At which share of In replaced by Ga does In2AsP (P-4m2) reach a Debye temperature of 257.0 K, within 6.0 K? We settle this with PBE calculations done in the unnamed code. The available settings are 0, 25, 50, 75 and 100 %, and any answer must come from this list.

At 100 %, the starting point, the result is 370.4 K. The first run already used the setting at the end of the range, and its value came out too high. Only settings on one side remain, so the next run used 75 %, which gave 335.3 K.

A straight line through the last two runs reaches the target at about 19 %. The nearest setting available is 25 %, and it gives 279.1 K. A linear estimate from the two most recent runs gives about 5 %. The nearest available setting is 0 %, which yields 257.2 K. This lies close enough to the target value of 257.0 K, so no further runs are needed.

The following table gives every run from this report, listed in the order in which it was done.

```
share replaced (%)	elastic Debye temperature (K)
100	370.4
75	335.3
25	279.1
0	257.2
```